**Which pressure gives AlCl3 (C2/m) the electronic permittivity we want**

For AlCl3 (C2/m), I searched for the pressure that gives an electronic permittivity of 3.44, within 0.02. The runs used PBE+D3(BJ) in VASP 6.6.1. Any run would have to use one of 0, 1, 2 and 4 GPa.

At 0 GPa, the first result is 3.11. My first run sat at the very end of the available settings. Its value came out too low. So the search can only move in one direction. I ran 2 GPa next. The result is 3.31. From the last two runs, a linear estimate gives about 3.3 GPa. The closest available choice is 4 GPa. The result there is 3.44. That result meets the target within the tolerance. No further runs are needed.